To identify the thickness of a film with (10-10) faces giving a minimum direct gap of 1.666 eV (tolerance 0.040 eV) for CdS (wurtzite), we performed PBE calculations in GPAW 26.7.0 with local orbitals at several settings. Runs are available at 3.6, 7.3, 10.9 and 14.6 Å and at no other settings.

A calculation at 10.9 Å gives a value of 1.479 eV.
The value falls short of the target. To establish the direction of change, we ran a second calculation at 7.3 Å, which yields 1.658 eV.
With the target of 1.666 eV now matched within the tolerance, the search ends after two runs.